On the biaxial strain in the (0001) plane needed for a given in-plane stress in Ge3N4 (P6_3/m)

Which biaxial strain in the (0001) plane gives Ge3N4 (P6_3/m) an in-plane stress of 6.4 GPa, within 0.6 GPa, is determined here by calculations with PET-MAD-S 1.6 in UPET. Runs could be performed at -1.5, -0.75, +0.75 and +1.5 % and at no other settings.

Starting at -1.5 %, the value obtained is -6.4 GPa. The value so far was too low. Since more stretching needs more tensile stress, the next run moved to +0.75 %, which gave 3.0 GPa. The last two runs, joined by a straight line, point to about +1.56 %. The closest available setting, +1.5 %, gives 6.0 GPa. That result is within the tolerance, and no further runs were needed.